This page records a search for the pressure at which the lattice parameter a of Sc2Sn2O7 (Fd-3m) comes to 10.2160 Å, with a tolerance of 0.0100 Å. All runs use PET-OMat-S in UPET. We can run calculations at 0, 3, 6 and 12 GPa and at no other settings.

Starting at 12 GPa, the result is 10.0096 Å. The value so far is too low. Since pressure usually shortens the lattice parameters, the next run moves to 3 GPa, which gives 10.1614 Å.

A linear estimate from the last two runs gives about −0.2 GPa. The nearest setting we can use is 0 GPa, and it yields 10.2198 Å. This meets the target of 10.2160 Å within the tolerance, so no further runs are needed.